# Picking one of the crystals of four elements to match a Young's modulus

Which of these 13 crystals of four elements reaches a Young's modulus of 125.04 GPa, to within 9.00 GPa? Candidates were calculated one by one, PET-OMat-S in UPET 0.3.1. Known volumes per atom from earlier calculations, per candidate:

```
candidate     structure  volume per atom (Å³)
Mg2Zn2CdTe5          Pm                 32.88
ZrHfMo2N4            Cm                 10.90
Mn2Fe2Ni7Pt5      I-42m                 12.87
Pd2RuMo3Si3        P3m1                 16.75
Ac4MgHgGe2         R-3m                 31.64
AlIn5As3P3           Cm                 26.93
Ti2CoCuSn2         P3m1                 17.12
Sc2GaIn2N5         C2/m                 11.84
Ta2Nb4CN2            C2                 13.86
Al2InB3As6           Cm                 19.52
Sr2CrAuO4        P4/mmm                 15.07
Ba2CrCuF8          Fmmm                 17.40
Al4Ni8BiSb3          Cm                 15.05
```

The choice is guided by earlier results for crystals of four elements, where a larger volume per atom mostly came with a lower Young's modulus.

1. ZrHfMo2N4 first: 381.37 GPa.
2. Too high, so next a crystal with a larger volume per atom: AlIn5As3P3 (26.93 Å³), which gives 75.56 GPa.
3. Since the value is too low, a smaller volume per atom is needed. Al2InB3As6, with 19.52 Å³, gives 119.69 GPa.

This crystal meets the target within the tolerance. Total: three runs.